Calculations with PBE in Quantum ESPRESSO 7.5 were performed for one candidate at a time, in order to identify among 11 crystals that contain lead one whose minimum direct gap is 2.587 eV, within 0.080 eV. Prior to these calculations, the structures were relaxed with r2SCAN.

The mean atomic mass of each candidate is already known and is listed below.

```
candidate           mean atomic mass (u)
PbSO3 (P2_1/m)                        57
Pb4IBr7 (Cm)                         126
Pb6SeS5 (C2/m)                       124
CsPbI2Br (P4/mmm)                    135
HfSnPb2O6 (C2/m)                      81
BaZr2PbO6 (P4/mmm)                    62
CaZr2PbO6 (P4/mmm)                    53
VPb2Se2ClO8 (P2_1)                    56
CsPbBr2Cl (P4/mmm)                   107
LaNbPb2O6 (Pmm2)                      74
ZrSnPb2O6 (Cm)                        72
```

For crystals that contain lead, earlier results indicate that the minimum direct gap is mostly smaller where the mean atomic mass is higher. This was taken into account when the candidates were chosen.

The calculation for CaZr2PbO6, taken first, gave 2.965 eV.

As the value exceeded the target, BaZr2PbO6, whose mean atomic mass is higher at 62 u, was calculated next and gave 3.467 eV.

Contrary to expectation, the result for BaZr2PbO6 lies further from the target, so the mean atomic mass alone is not decisive. Further candidates were then calculated. A crystal with a higher mean atomic mass was needed after this high value, and HfSnPb2O6, at 81 u, was calculated, giving 2.485 eV.

Drawing a straight line through the last two results gives a mean atomic mass of about 79 u. Calculation of LaNbPb2O6, the nearest remaining candidate at 74 u, yielded 2.094 eV.

The result for LaNbPb2O6 moved away from the target, contrary to the rule of thumb, so the mean atomic mass does not alone determine the outcome. The search was continued. As the value fell short of the target, ZrSnPb2O6, whose mean atomic mass is lower at 72 u, was calculated next and gave 2.616 eV.

With this, the sought crystal was found after five runs in total.